Among 15 crystals of space group Amm2, we want one with an effective hole mass of 1.7 mₑ, accepting a deviation of up to 0.1 mₑ. The candidates are run one by one with PBE in Quantum ESPRESSO.

For each candidate, the minimum direct gap is known from previous calculations, as listed below.

```
candidate   minimum direct gap (eV)
RbLiTa2O6                      2.93
KScTi2O6                       3.18
MgTa2SnO8                      2.42
Sr2TiSnO6                      3.11
Ba3Ti2PbO9                     1.68
Sr2HfPbO6                      1.14
ScNbPb2O6                      2.87
BaCaTi2O6                      2.66
ScNbGe2O6                      2.96
KScHf2O6                       3.64
ScNbSn2O6                      2.48
ZnBe3O4                        3.59
Li2TaNbO6                      3.44
Li5PS4Cl2                      2.77
KInH2O2                        1.39
```

We let earlier results guide the search. For crystals of space group Amm2, those with a larger minimum direct gap have mostly shown a larger effective hole mass.

We started with Li5PS4Cl2, which gives 1.5 mₑ.

That is too low, so the next candidate should have a larger minimum direct gap. We chose RbLiTa2O6, whose minimum direct gap is 2.93 eV, and it gives 1.7 mₑ.

That matches the target of 1.7 mₑ within the tolerance, and the search ends after two runs.